Using the unnamed code with PBEsol+D4, we search for the volume per atom that brings the pressure of CaO (rock salt) to −7.8 GPa within 0.5 GPa. Only the settings 13.394, 13.652, 14.441 and 14.719 Å³ are admissible for the calculations.

The first run, at 13.394 Å³, gives 0.0 GPa. The value obtained so far is too high. It is known that a smaller volume means a higher pressure, so the search moves to 14.441 Å³ and obtains −7.5 GPa. The search is complete after two runs, since this value matches the target within the tolerance.